## Finding the biaxial strain in the (0001) plane that gives SiGe (R-3m) the maximum zone-centre phonon frequency without LO shift we want

The question here is at which biaxial strain in the (0001) plane the maximum zone-centre phonon frequency without LO shift of SiGe (R-3m) reaches 479.65 cm⁻¹, within 2.00 cm⁻¹. We'll answer it with PBE calculations in GPAW 26.7.0. We can only run it at -2, -1, 0, +1 and +2 %, so those are the settings to pick from.

Our first run is at +2 %, and it comes out at 445.82 cm⁻¹. Here the first run already used the outermost setting and landed too low. With only one side left to try, we take +1 %, and the result is 457.59 cm⁻¹. From a straight line through the last two runs, the target should be around -0.9 %. We run at -1 %, the nearest available setting, and get 480.28 cm⁻¹. This is close enough to 479.65 cm⁻¹, within the tolerance, so the search is done after three runs.